The share of S replaced by Se at which AgGaS2 (I-42d) attains a mean nearest-neighbour distance of 2.40 Å, within 0.01 Å, is sought through calculations with MACE-MPA-0 in MACE 0.3.16. The runs are restricted to 0, 25, 50, 75 and 100 %.

The search starts at 100 %, with 2.52 Å.

With the first run at the end of the range already too high, the remaining candidates lie on one side. Of these, 50 % comes next and gives 2.43 Å.

A linear estimate places the target at about 33 %. The run at the nearest setting, 25 %, yields 2.40 Å.

As this lies within the tolerance, no further runs are needed. The search took three runs.

The following table lists all runs in chronological order.

```
share replaced (%)	mean nearest-neighbour distance (Å)
100	2.52
50	2.43
25	2.40
```